The question is which of the 12 crystals that contain sulfur reaches an effective hole mass of 0.76 mₑ within 0.02 mₑ. Each candidate gets its own calculation with PBEsol in VASP 6.6.1. The table below gives the minimum direct gap of each candidate, taken from earlier calculations.

| candidate | structure | minimum direct gap (eV) |
|---|---|---|
| NaLaSO | P4/nmm | 3.16 |
| Zn3Cd2HgS6 | P3m1 | 0.68 |
| Ca5Se4S | Immm | 2.18 |
| MgCu2SiSe2S2 | Fmm2 | 1.21 |
| ZnCd5SeS5 | Cm | 0.99 |
| BaHfS3 | cubic perovskite | 0.91 |
| ZnCu2GeS4 | I-4 | 0.65 |
| Sn2Se3S | C2 | 1.15 |
| CdZnS2 | P6_3mc | 1.28 |
| CeSO | half-Heusler | 1.25 |
| MgCd3Se3S | R3m | 0.83 |
| Zn5Te2Se2S | R3m | 0.35 |

Earlier results on crystals that contain sulfur give a trend. Where the minimum direct gap is larger, the effective hole mass is mostly larger. The choice of candidate follows it.

The search starts with BaHfS3, whose effective hole mass is 0.56 mₑ.

The value is too low. So the next pick is CdZnS2, whose minimum direct gap is larger, at 1.28 eV. It gives 0.37 mₑ.

CdZnS2 moved the result the wrong way despite its minimum direct gap. The minimum direct gap does not decide everything. The search continues. We fall short of the target, so the next candidate is Ca5Se4S, with a larger minimum direct gap of 2.18 eV. Its result is 0.40 mₑ.

That is too low. The next candidate has a larger minimum direct gap. It is NaLaSO, at 3.16 eV, and it gives 0.75 mₑ.

This crystal meets the target of 0.76 mₑ. The search stops here.